Which biaxial strain in the (111) plane brings the minimum direct gap of LiZnN (half-Heusler) to 0.559 eV, within 0.010 eV? PBEsol calculations in VASP 6.6.1 are made at several settings to find out. Runs are available only at -1.5, 0, +1.5 and +3 %.

At 0 %, the first result is 0.681 eV. With the result too high and only one run so far, a second is made at +3 %: 0.457 eV. A linear estimate points to roughly +1.6 %, so the next run is at the nearest setting, +1.5 %. It gives 0.554 eV. The value is close enough to the target, so no further run is needed. The search took three runs.